The aim was to find the strain along [111] under uniaxial stress that brings the uniaxial stress of Si4GeC3 (P-43m) to 3.46 GPa, within 0.70 GPa. The calculations used r2SCAN in VASP. The calculations are limited to -2, -1, +1 and +2 %.

We started at -2 % and obtained -6.93 GPa. So far the result is too low. It is known that more stretching needs more tensile stress. The search therefore moves to -1 %. There the value is -3.42 GPa.

Drawing a straight line through the last two results gives about +1.0 % for the target. The closest setting available, +1 %, gave 3.41 GPa. With 3.41 GPa at +1 %, the target was reached.

All runs are collected in the following table in chronological order.

```
strain (%),uniaxial stress (GPa)
-2,-6.93
-1,-3.42
1,3.41
```